## Matching a target effective electron mass within crystals of four elements

The question is which of 10 crystals of four elements reaches an effective electron mass of 0.52 mₑ within 0.01 mₑ. Each candidate gets its own PBE calculation in VASP.

For reference, here is the minimum direct gap of every candidate from earlier calculations.

```json
[
  {"candidate": "YAl2GaN4", "structure": "I4/mmm", "minimum direct gap (eV)": 1.496},
  {"candidate": "Ba4TiSn3O12", "structure": "Im-3m", "minimum direct gap (eV)": 2.008},
  {"candidate": "RbLiTa2O6", "structure": "Amm2", "minimum direct gap (eV)": 2.889},
  {"candidate": "ZrSiN2O", "structure": "Cm", "minimum direct gap (eV)": 2.774},
  {"candidate": "Mg2ZrHfO6", "structure": "I4/m", "minimum direct gap (eV)": 2.037},
  {"candidate": "MgZnCd2S4", "structure": "I-4", "minimum direct gap (eV)": 1.760},
  {"candidate": "ScAl2InN4", "structure": "P3m1", "minimum direct gap (eV)": 1.598},
  {"candidate": "BaSc2HfO6", "structure": "R32", "minimum direct gap (eV)": 2.780},
  {"candidate": "ZrHf2Pb3O9", "structure": "Cmm2", "minimum direct gap (eV)": 2.549},
  {"candidate": "Cs2Cd2Br3Cl3", "structure": "P-6m2", "minimum direct gap (eV)": 3.146}
]
```

Earlier results for crystals of four elements show that those with a larger minimum direct gap mostly have a larger effective electron mass. I use this to guide the choice.

I start with Ba4TiSn3O12, which gives 0.30 mₑ. That is too low, so I take a crystal with a larger minimum direct gap: ZrHf2Pb3O9, with 2.549 eV. It gives 0.34 mₑ. To bring the value up I go to a larger minimum direct gap: BaSc2HfO6 at 2.780 eV gives 0.50 mₑ. Too low, so I move to a larger minimum direct gap and pick RbLiTa2O6 (2.889 eV). The result is 0.51 mₑ. RbLiTa2O6 meets the target with 0.51 mₑ, after four runs.